The aim here is to find the pressure at which PF3 (P6_3) has a minimum direct gap of 10.63 eV, within 0.04 eV, using DD-r2SCANH calculations in VASP. The crystal structures were relaxed beforehand with rev-vdW-DF2. The permitted settings are fixed at 0, 1, 2, 3 and 4 GPa, and no other values can be requested.

We start at 0 GPa, which gives 11.01 eV.

The first run used a setting at the end of the available range, and its result was too high. Only settings on one side therefore remain, and the next to try is 1 GPa, which gives 10.64 eV.

With this value inside the tolerance, the workflow finishes.